The aim is to find the pressure at which the band gap of AlB7N8 (P-6m2) reaches 4.601 eV, to within 0.030 eV. Calculations with GLLB-SC in GPAW 26.7.0 are used for this. The geometries used were relaxed with r2SCAN+D3(BJ) in advance. No settings other than 0, 1, 2 and 3 GPa are available for calculation.

The search starts at 0 GPa, which gives 5.138 eV. An extreme setting was tried first and gave too high a value. The remaining options all lie on one side, so 2 GPa comes next: 4.759 eV. Drawing a straight line through the last two results gives about 2.8 GPa, so the next run is at 3 GPa, the nearest setting. It gives 4.615 eV. The result is close enough to the target, and no further runs are needed.